To find a crystal among 16 crystals that contain silicon with a maximum zone-centre phonon frequency without LO shift of 309.65 cm⁻¹, within 20.00 cm⁻¹, the candidates were calculated one by one with PET-OMAD-S, using UPET. The table below lists the volume per atom of the candidates, as obtained in earlier calculations.

| candidate | structure | volume per atom (Å³) |
|---|---|---|
| ZrMoSi4 | Cmme | 14.7 |
| HfSiO4 | I4_1/a | 9.6 |
| SiGe10Sn | Pm | 23.4 |
| Hf2TiWSi8 | C222 | 14.6 |
| ZrHfTi2Si4 | Pm | 15.8 |
| BaCaSi4 | P2/m | 22.8 |
| NbRhSi | half-Heusler | 16.6 |
| VW4Si10 | I4/mmm | 13.2 |
| Ti3Mo3Si4 | Amm2 | 14.3 |
| Mo3Si | Pm-3n | 14.3 |
| Si4GePbN8 | R3m | 9.7 |
| Si3Ge2SnC2 | Amm2 | 16.4 |
| WSiC2 | P3m1 | 11.5 |
| TaPdSi | Pnma | 14.7 |
| PdPtSiGe | Pm | 15.4 |
| BaSiGe | R3m | 27.5 |

In selecting candidates, I relied on the trend found earlier for crystals that contain silicon: those with a larger volume per atom mostly showed a lower maximum zone-centre phonon frequency without LO shift.

1. First, TaPdSi was calculated, with a result of 392.46 cm⁻¹.
2. To bring the value down, the search moved to a larger volume per atom: NbRhSi, with 16.6 Å³, gave 303.10 cm⁻¹.

This was the crystal that had been sought, and the search ended there.